The goal is a lattice parameter c of 6.0055 Å for WMo3Se8 (Pmm2), with a tolerance of 0.0300 Å. We vary the share of Mo replaced by Hf and calculate each case with PBE+D3(BJ) in GPAW 26.7.0. The available settings are limited to 0, 33.3, 66.7 and 100 %. Other settings cannot be computed.

A first calculation at 0 % gives 5.6750 Å. The opening run, at one extreme of the settings, fell short of the target. Because of this, only settings on one side are left. We try 66.7 % next and obtain 6.0255 Å. That value is near enough to the target, so we stop after two runs. Between the runs, an interpolation places exactly 6.0055 Å at about 62.9 %.